Calculations with WC in GPAW 26.7.0 are used to find the biaxial strain in its plane at which WSeS (single layer) has a minimum direct gap of 2.06 eV, within 0.04 eV. Only the settings -2.4, -1.2, 0, +1.2 and +2.4 % are supported for runs.

Starting at 0 %, the run returns 1.81 eV. The result lies below the target. To find the direction, a second run at +2.4 % is needed, and it gives 1.50 eV. Drawing a straight line through the last two results puts the target near -1.9 %. The next run uses -2.4 % and gives 2.17 eV. From the last two runs, a linear estimate places the target at about -1.6 %. At -1.2 %, the nearest setting available, the result is 1.98 eV. Between -2.4 % and -1.2 % the result passes the target of 2.06 eV, but both values stay outside the tolerance and no further setting is available. The best result is 1.98 eV, at -1.2 %. A straight line through the two results reaches the target at about -1.7 %.